The question is at which biaxial strain in the plane normal to [001] the pressure of WC (P-6m2) reaches -18.7 GPa, within 0.3 GPa. Calculations with PBE in the unnamed code answer it. Calculations are available only at -4.18, -2.47, -2.09, -2.07, -1.94, -1.64, -1.61, -1.5, -0.91, -0.86, +0.18, +0.79, +2.15, +2.36, +3.71, +3.91 and +4.29 %.

A first calculation at -0.91 % gives 5.5 GPa. The result is too high, and because stretching a crystal lowers the pressure in it, the search moves to +2.15 %, where the value is -11.3 GPa.

By a linear estimate from the last two runs, the target lies at about +3.498 %. The nearest setting, +3.71 %, yields -18.1 GPa. A linear estimate from the last two runs puts the target near +3.848 %. The closest setting available is +3.91 %, which gives -18.9 GPa. This lies within the tolerance, and the search ends after four runs.

The following table gives all runs in the order of their execution.

| strain (%) | pressure (GPa) |
|---|---|
| -0.91 | 5.5 |
| 2.15 | -11.3 |
| 3.71 | -18.1 |
| 3.91 | -18.9 |